**CsAu3Se2 (P-3m1): electronic permittivity against biaxial strain in the (10-10) plane**

Exercise: at which biaxial strain in the (10-10) plane does the electronic permittivity of CsAu3Se2 (P-3m1) reach 6.836, within 0.010? We answer this with PBEsol calculations in the unnamed plane-wave code. Consider only -2.25, -1.5, -0.75 and 0 %, since runs at any other setting are not possible here.

The first run, at 0 %, gives 6.808. The first value is too low, and it was obtained at an end of the range. Only one direction is left. Setting -1.5 % gives 6.949. The target lies between the results at -1.5 % and 0 %. The next run is therefore at -0.75 %, between them. It gives 6.876. No available setting meets the tolerance. The target 6.836 falls between the results for -0.75 % and 0 %, which are adjacent settings. The closest result is 6.808, at 0 %. A straight line between the two results gives about -0.31 % for the target.